**Locating a target Debye temperature among crystals of space group I-42m**

We want to find, among 11 crystals of space group I-42m, one whose Debye temperature is 155 K to within 10 K. Each candidate is calculated in turn with LDA in SIESTA 5.4.2.

The candidates and their known mean atomic mass are these:

```
candidate,mean atomic mass (u)
Cd4TeSeS2,90
CsRb2TaO8,51
Si7Pb,50
Rb3TaO8,47
AlCd2AgS4,61
Si7Sn,39
CdAg2GeTe4,114
MgCu2SiS4,38
Si7Ge,34
CaAg2GeO4,49
AlAgHg2Te4,131
```

For crystals of space group I-42m, a higher mean atomic mass mostly goes with a lower Debye temperature, as earlier results show. We use this to choose among the candidates.

Starting with CaAg2GeO4, we obtain 189 K.

The value lies above the target, so the next candidate should have a higher mean atomic mass. We choose AlCd2AgS4 (61 u) and obtain 244 K.

Against expectation, AlCd2AgS4 moved away from the target, a reminder that the mean atomic mass is only a rough guide. Being above the target, this points to a higher mean atomic mass, so we try CdAg2GeTe4 at 114 u. It yields 155 K.

The result agrees with 155 K within the tolerance, so this is the crystal that was sought.